Calculations at the SevenNet-l3i5 level in SevenNet 0.13.0 were used to locate the biaxial strain in the (0001) plane at which Zn2SeS (P3m1) attains a volume per atom of 21.98 Å³, to within 0.04 Å³. Runs can be carried out only at 0, +1, +2 and +3 %, with no intermediate settings.

The first run, at +2 %, gives 22.57 Å³.

So far the value is too high. It is known that stretching a crystal usually gives it more volume, and the search therefore continues with 0 %, for which we obtain 21.98 Å³.

The result lies close enough to 21.98 Å³ to fall within the tolerance, and no further runs are needed.